## Targeting a given minimum direct gap within crystals that contain titanium

Which of 15 crystals that contain titanium has a minimum direct gap of 3.33 eV within 0.10 eV? To answer this, the minimum direct gap was calculated candidate by candidate using PBE in GPAW 26.7.0.

The mean nearest-neighbour distance of each candidate, taken from earlier calculations, is listed below.

| candidate | mean nearest-neighbour distance (Å) |
|---|---|
| MgTi2O5 (Pmmn) | 1.8675 |
| Ba2HfTiO6 (Amm2) | 2.1444 |
| TiPtSn (half-Heusler) | 2.6953 |
| ZrTiS4 (P-4m2) | 2.4901 |
| HfTiO4 (R-3m) | 2.1137 |
| Ba2SrTi2SnO9 (Cmmm) | 2.1614 |
| Zr2TiSiO8 (I-4) | 1.8334 |
| Ba2HfTiO6 (Fm-3m) | 2.1988 |
| BaTi2SnO6 (P4mm) | 2.0184 |
| SrZrTiSnO6 (F-43m) | 2.1602 |
| BaNaTiBiO6 (F-43m) | 2.1757 |
| SrTi2SnO6 (Fm-3m) | 2.1359 |
| ZrHf2TiO8 (P-42m) | 2.0039 |
| ZrTiO4 (P4/nbm) | 1.9325 |
| TiC (P6_3mc) | 2.0455 |

For crystals that contain titanium, earlier results indicate that the minimum direct gap tends to be smaller when the mean nearest-neighbour distance is larger. This was used to select the next candidate.

Starting with TiC, the minimum direct gap comes out as 0.48 eV. Since the value falls short of the target, MgTi2O5 was taken next because of its smaller mean nearest-neighbour distance of 1.8675 Å. The result is 3.16 eV. The linear estimate from the last two results is a mean nearest-neighbour distance of about 1.8562 Å. The closest remaining candidate is Zr2TiSiO8, with 1.8334 Å, and it yields 3.39 eV. This crystal is the one sought, and the search ends after three runs.